## Screening crystals of two elements for a target maximum zone-centre phonon frequency without LO shift

Among 17 crystals of two elements, one with a maximum zone-centre phonon frequency without LO shift of 387 cm⁻¹, within 10 cm⁻¹, is sought. Each candidate gets its own PET-OMAD-S calculation in UPET 0.3.1.

For guidance, the known mean atomic mass of all candidates:

```
candidate,structure,mean atomic mass (u)
ZrSb,rock salt,106.5
TiS,WC type,40.0
VW4,Fmmm,157.3
IrSi2,fluorite,82.8
ZrSi,Pnma,59.7
ScPt3,Cu3Au type,157.5
BaO,P6_3/mmc,76.7
LiAg2,CdI2 type,74.2
Ta2Co,I4/mcm,140.3
PdS,P4_2/mmc,69.2
Si7Sn,Amm2,39.4
In6Se7,P2_1/m,95.5
Li3Au,Fm-3m,54.4
NiCu3,P-6m2,62.3
NbPt2,Immm,161.0
Si9Ge,R3m,32.5
WP,WC type,107.4
```

For crystals of two elements, earlier calculations found a lower maximum zone-centre phonon frequency without LO shift mostly where the mean atomic mass is higher. The next candidate is picked on that basis. First candidate: VW4, with a maximum zone-centre phonon frequency without LO shift of 271 cm⁻¹. That is below the target, so the next candidate should have a lower mean atomic mass: ZrSb, whose mean atomic mass is 106.5 u. It gives 210 cm⁻¹. Against the rule of thumb, ZrSb moved the result away from the target. So the mean atomic mass is not the only factor. Searching on. Since the value is too low, Si9Ge is tried next for its lower mean atomic mass of 32.5 u. It gives 500 cm⁻¹. A straight line through the last two results puts the target at a mean atomic mass of about 61.3 u. Of those left, NiCu3 comes nearest (62.3 u) and gives 278 cm⁻¹. A linear estimate from the last two results points to a mean atomic mass near 47.7 u. The closest remaining candidate is Li3Au, at 54.4 u, which gives 375 cm⁻¹. To raise the result, the next crystal has a lower mean atomic mass: TiS, at 40.0 u. Its calculation gives 392 cm⁻¹. Close enough to 387 cm⁻¹, so this crystal is the one looked for.